## Exercise: adjusting the biaxial strain in the (0001) plane to set the mean nearest-neighbour distance of Zn3SeS2 (P3m1)

For Zn3SeS2 (P3m1), which biaxial strain in the (0001) plane gives a mean nearest-neighbour distance of 2.3435 Å, to within 0.0009 Å? Calculations with PBEsol, run in VASP, will tell us. Calculations can only be run at the following settings: 0, +1.2, +2.4 and +3.6 %.

Starting at +1.2 %, we obtain 2.3503 Å.

The value so far is too high. Since stretching a crystal usually moves its atoms apart, the next setting should be 0 %, which gives 2.3432 Å. As this falls within the tolerance, we stop the search, having made two runs in total.